Sought: the pressure that brings the density of GaSb (zinc blende) to 5.942 g/cm³, within 0.030 g/cm³. Each run uses PBEsol in Quantum ESPRESSO 7.5. Only the settings 0, 2, 4, 6 and 8 GPa are available for calculation, and no values in between can be run.

The search begins at 0 GPa, with a result of 5.583 g/cm³. It is known that pressure raises the density. Because the current value is too low, the next run used 2 GPa and obtained 5.780 g/cm³. A straight line through the last two runs reaches the target at about 3.6 GPa. The nearest available setting, 4 GPa, gives 5.957 g/cm³. That result is within the tolerance, and the search stops after three runs.

For reference, the runs described so far are listed below in the order of their execution.

```
pressure (GPa)  density (g/cm³)
0                         5.583
2                         5.780
4                         5.957
```